## Finding the pressure that gives ScS (rock salt) a target maximum zone-centre phonon frequency without LO shift

Goal: a maximum zone-centre phonon frequency without LO shift of 330 cm⁻¹ (tolerance 2 cm⁻¹) for ScS (rock salt), by adjusting the pressure. Method: MACE-MPA-0 in MACE. Only the settings 0, 2, 4 and 8 GPa are open to me for calculations.

I began with a run at 0 GPa, which gave 283 cm⁻¹. Because the first result was too low at the extreme setting, only one side of the range is left to search. I took 2 GPa next and obtained 298 cm⁻¹.

The linear estimate from the two latest runs is 6.3 GPa. Taking the nearest setting, 8 GPa, I obtained 331 cm⁻¹. The result lies within the tolerance of the target, so no further runs are needed.